Matching a target formation energy within a set of crystals that contain beryllium

This section searches 9 crystals that contain beryllium for a formation energy of -0.751 eV/atom within 0.090 eV/atom. Each candidate is calculated in turn with LDA in the unnamed code.

The table below collects the mean nearest-neighbour distance of every candidate from earlier calculations.

| candidate | mean nearest-neighbour distance (Å) |
|---|---|
| Zn3BeCd4Te8 (Pm) | 2.598 |
| Zn3BeCd4O8 (Pm) | 1.911 |
| Be5CdO6 (Cm) | 1.639 |
| Be5CoO6 (Cm) | 1.643 |
| Zn3BeCd4S8 (Pm) | 2.292 |
| ZnBe5O6 (Cm) | 1.647 |
| MgZn3Be2Se6 (P31m) | 2.305 |
| Zn3BeCd4Se8 (Pm) | 2.409 |
| Be2Cd2HgTe5 (R3m) | 2.578 |

Earlier results establish a rule that holds for crystals that contain beryllium: the mean nearest-neighbour distance and the formation energy mostly rise together. This rule steers the search.

We begin with Be5CoO6, which gives -2.603 eV/atom.

To bring the result up, we take a crystal with a larger mean nearest-neighbour distance, namely Zn3BeCd4Se8 at 2.409 Å. Its result is -0.582 eV/atom.

A straight line through the last two results crosses the target at a mean nearest-neighbour distance near 2.345 Å. We therefore calculate MgZn3Be2Se6, whose mean nearest-neighbour distance of 2.305 Å is closest, and get -0.793 eV/atom.

The value lies within the tolerance, so this is the crystal in question and no further candidates need checking.